Which of 15 crystals of two elements has a volume per atom of 16.12 Å³, within 0.50 Å³? To answer this, candidates are calculated one after another with PET-OMat-S in UPET. Below, the table lists the mean atomic mass of each candidate, which is already known.

| candidate | mean atomic mass (u) |
|---|---|
| ZrCd2 (cubic Laves) | 105.3 |
| Cr5Ni (Cmmm) | 53.1 |
| ZnAu3 (Cu3Au type) | 164.1 |
| MoAs2 (Pa-3) | 81.9 |
| LiIn2 (CdI2 type) | 78.9 |
| BaPb3 (R-3m) | 189.7 |
| CoSi2 (fluorite) | 38.4 |
| Cu3Sn (P6_3/mmc) | 77.3 |
| VSe (WC type) | 65.0 |
| VB2 (P6/mmm) | 24.2 |
| ZrPd (CsCl type) | 98.8 |
| CuRu (WC type) | 82.3 |
| NiSn (R-3m) | 88.7 |
| NbSi (Cmmm) | 60.5 |
| Si7Ge (Cmm2) | 33.7 |

Earlier results for crystals of two elements show that those with a higher mean atomic mass mostly have a larger volume per atom. This was used to guide the choice of the next candidate. We start with ZrCd2, which gives a volume per atom of 21.67 Å³. The result is above the target, so we choose a crystal with a lower mean atomic mass, namely VSe (65.0 u). It gives 15.98 Å³. This crystal is therefore the one the search was looking for.